Matching a wanted ionisation energy within films that contain tellurium

We search 12 films that contain tellurium for an ionisation energy of 5.63 eV, within 0.05 eV, calculating one candidate at a time with PBEsol in SIESTA. The geometries come from an earlier relaxation with PBE.

Previous calculations supply the following values of band gap:

| candidate | crystal structure | film | band gap (eV) |
|---|---|---|---|
| Ge2SnTe2Se(11-20) | P3m1 | 4.2 Å | 0.9 |
| Zn4CdTeS4(010) | R3m | 8.0 Å | 1.9 |
| CdTe(10-10) | P3_221 | 5.3 Å | 1.1 |
| LaSbTe(100) | P4/nmm | 8.8 Å | 0.2 |
| Mg4TeSe3(11-20) | R3m | 10.8 Å | 2.2 |
| GeSn2Te2Se(11-20) | P3m1 | 6.5 Å | 0.6 |
| PtBiTe(001) | P2_13 | 6.8 Å | 0.3 |
| Ge2BiSbTe5(010) | Cm | 12.3 Å | 0.7 |
| Ge2TeS(010) | Cm | 6.0 Å | 0.8 |
| AuGe2SbTe5(11-20) | P3m1 | 8.6 Å | 0.3 |
| Ca4TeCI2(010) | C2/m | 4.2 Å | 1.5 |
| ZnCd4Te5(100) | Imm2 | 9.2 Å | 1.6 |

The choice of candidate follows a pattern seen earlier for films that contain tellurium. Where the band gap is larger, the ionisation energy is mostly higher as well.

The calculation for AuGe2SbTe5(11-20), the first candidate, gives 4.64 eV.

Since the value falls short of the target, CdTe(10-10) follows, with a larger band gap of 1.1 eV. It yields 5.12 eV.

Based on a straight line through the last two values, the target lies at a band gap of approximately 1.9 eV. The closest candidate not yet calculated is Zn4CdTeS4(010), at 1.9 eV, and its result is 5.60 eV.

The search stops here, since this crystal meets the requirement. It took three runs.